This section determines the pressure at which Si6GeSn (P-42m) attains a maximum zone-centre phonon frequency without LO shift of 403.61 cm⁻¹, within 0.70 cm⁻¹, using SevenNet-0 calculations carried out in SevenNet. Calculations are available at 0, 0.5, 1, 1.5 and 2 GPa and at no other settings.

We begin at 1.5 GPa, where the calculation yields 411.03 cm⁻¹.

Because one result cannot indicate the direction, and this one lies above the target, a second point at 0.5 GPa is calculated. It comes out at 403.78 cm⁻¹. Since this falls within the tolerance, the search is complete.